Among 9 crystals that contain magnesium, we look for one with a band gap of 1.690 eV, to within 0.100 eV. Calculations use MN15 in VASP 6.6.1, one candidate per run. The crystal structures had been relaxed with r2SCAN before these calculations.

For each candidate, the mean atomic mass is known in advance:

```
candidate          mean atomic mass (u)
Mg2SeS (I-42d)                    39.91
Mg2SeS (P-4m2)                    39.91
Mg2SeS (P3m1)                     39.91
CaMg2AsN (P4/mmm)                 35.52
CaMg2BiN (P4/mmm)                 62.34
CaMg2SbN (P4/mmm)                 44.89
CaMg2PN (P4/mmm)                  26.73
Mg2SeS (R-3m)                     39.91
MgSO4 (Cmcm)                      20.06
```

Among crystals that contain magnesium, a higher mean atomic mass has mostly gone with a smaller band gap in earlier results, and this guides which candidate we try.

1. For Mg2SeS (R-3m), the first crystal calculated, the band gap is 4.774 eV.
2. The value is above the target. A higher mean atomic mass is therefore sought, and CaMg2BiN (62.34 u) is calculated next, giving 1.648 eV.

The value is within the tolerance, so the search ends with this crystal after two runs.